We want to find the biaxial strain in the (0001) plane at which Ti (P6/mmm) has a phonon-limited resistivity at 300 K of 41 μΩ cm, give or take 1 μΩ cm. To get there, we run PBEsol in the unnamed plane-wave code. We can only run it at -1.5, -1, -0.5 and 0 %, so those are the settings to pick from.

Starting at 0 %, we get 51 μΩ cm. Here the first run already used the outermost setting and landed too high. With only one side left to try, we take −1 %, and the result is 44 μΩ cm. A linear estimate based on the last two runs says about −1.43 %. The nearest setting we have is −1.5 %, giving 41 μΩ cm. This result meets the target within the tolerance, and with three runs made, we're finished.

For reference, this is the full list of runs, kept in the order we ran them.

| strain (%) | resistivity from phonons at 300 K (μΩ cm) |
|---|---|
| 0 | 51 |
| −1 | 44 |
| −1.5 | 41 |